Finding the strain along [001] under uniaxial stress that gives NbS2Cl2 (C2/m) a chosen band gap

We want to find the strain along [001] under uniaxial stress at which NbS2Cl2 (C2/m) has a band gap of 1.32 eV, with a tolerance of 0.01 eV. To do this, we run PBE calculations in CP2K at several settings. Keep in mind that a different method, PBE+D3(BJ), was used to relax the crystal structures before these calculations were done. The available settings are -3.6, -2.4, -1.2 and 0 %. Any answer therefore has to be one of these values.

Our first calculation is at 0 %. The result is 1.38 eV. With the starting setting at one extreme and its result too high, the remaining options all lay in one direction. Following that direction, −1.2 % was run next and gave 1.35 eV. The last two runs define a straight line, and it meets the target at about −2.4 %. Since −2.4 % is the nearest setting we can use, we run there and find 1.32 eV. The value is within the tolerance, which completes the search after three runs.